Which of the 11 crystals that contain potassium reaches a maximum zone-centre phonon frequency without LO shift of 909.31 cm⁻¹, within 30.00 cm⁻¹? To answer this, PBE calculations in the unnamed plane-wave code are run for one candidate at a time.

For each candidate, the volume per atom is already known from earlier calculations:

| candidate | structure | volume per atom (Å³) |
|---|---|---|
| KCaCO3F | P-6m2 | 14.83 |
| KSn2Cl5 | I4/mcm | 29.66 |
| K2MgSnF6 | C2/m | 16.24 |
| KNbO3 | Amm2 | 13.45 |
| K2CaIN | P4/mmm | 31.48 |
| KBiS2 | R-3m | 27.88 |
| KTlSnF6 | P3m1 | 17.62 |
| KTcO4 | I4_1/a | 18.27 |
| K4TaSbO6 | P3 | 17.85 |
| K2SiF6 | Fm-3m | 15.79 |
| KLiTa2O6 | R32 | 12.34 |

For crystals that contain potassium, earlier results point to a link: a larger volume per atom usually comes with a lower maximum zone-centre phonon frequency without LO shift. The search uses this as a guide.

First in line is K2SiF6, whose maximum zone-centre phonon frequency without LO shift is 692.42 cm⁻¹. This is too low, so a crystal with a smaller volume per atom is next: KLiTa2O6, with 12.34 Å³. It gives 903.05 cm⁻¹. With this result, the crystal sought has been found.